This entry determines the biaxial strain in the (100) plane at which the density of AlGa4N5 (I-4m2) reaches 5.53 g/cm³, within 0.01 g/cm³, using PBE calculations in VASP. Calculations are available only at the following settings: -1.5, -0.75, 0, +0.75 and +1.5 %.

The first run, at 0 %, gives 5.41 g/cm³. It is known that stretching a crystal usually lowers its density. With the current value too low, the next run uses -1.5 % and yields 5.53 g/cm³. The run at -1.5 % gives 5.53 g/cm³, which meets the target. In total two runs were needed.